The aim was to find the biaxial strain in the (001) plane for which Ba2SrTi3O9 (Cm) has a band gap of 2.47 eV, to a tolerance of 0.01 eV. Calculations were carried out with rSCAN in VASP. The geometries were taken from earlier relaxations performed with r2SCAN. Runs are available at -1, -0.5, 0, +0.5 and +1 % and at no other settings.

At −1 %, the initial run gave a value of 2.39 eV.
An extreme setting was used for the first run, and its value fell short of the target. The remaining candidates therefore all lay to one side of it. Moving to −0.5 % gave 2.47 eV.
With this value inside the tolerance, the search was concluded.